### A search for a wanted elastic constant C33 among crystals that contain gallium

Which of 9 crystals that contain gallium has an elastic constant C33 of 266 GPa, within 6 GPa? Calculations in SevenNet with SevenNet-0 answer this, one candidate after another.

The volume per atom of every candidate is known from earlier calculations. It is shown below.

| candidate | structure | volume per atom (Å³) |
|---|---|---|
| Sc2GaInO6 | P-6m2 | 12.395 |
| Mg2GaIn3O8 | R-3m | 12.709 |
| GaIn4Sb3As2 | I-4m2 | 32.323 |
| GaCuO2 | R3m | 12.297 |
| ScGaN2 | P3m1 | 13.261 |
| AlGa2PN2 | I-4m2 | 14.189 |
| Cs2Ga2SO3 | R-3m | 22.645 |
| Zn2Ga2O5 | P6_3/mmc | 11.384 |
| ScGaInAs3 | P3m1 | 27.364 |

Earlier results for crystals that contain gallium show a pattern. Those with a larger volume per atom mostly have a lower elastic constant C33. This guides our choice among them. First, GaIn4Sb3As2 is calculated. Its elastic constant C33 is 56 GPa. This result is too low. A crystal with a smaller volume per atom is tried next. That is Zn2Ga2O5, with a volume per atom of 11.384 Å³. It gives 267 GPa. The value meets the target of 266 GPa. The search ends with this crystal.